We seek the biaxial strain in the (001) plane at which the in-plane stress of Co2Ni3Si10 (C2/m) equals −2.5 GPa to within 0.5 GPa. The calculations use PBE as implemented in VASP. Runs are limited to -2, -1, +1 and +2 %, and no intermediate settings are available.

We begin at +1 %, which gives 2.4 GPa.

So far the value is too high. It is known that more stretching needs more tensile stress. The search therefore moves to −2 %, which gives −5.7 GPa.

The last two results define a straight line that meets the target at about −0.8 %. At −1 %, the nearest setting available, the value is −2.8 GPa.

The deviation from the target is now within the tolerance. In all, three runs were made.